We want to find the strain along [001] under uniaxial stress at which Co2Mo (cubic Laves) has a volume per atom of 11.558 Å³, to within 0.005 Å³, using PBEsol calculations in VASP. Calculations are available only at the following settings: -0.75, 0, +0.75 and +1.5 %.

The search opens with a run at 0 %, which gives 11.594 Å³. The value so far is too high. Since stretching a crystal usually gives it more volume, the next setting to try is -0.75 %, which gives 11.561 Å³. With that, the target is met within the tolerance, and the search ends.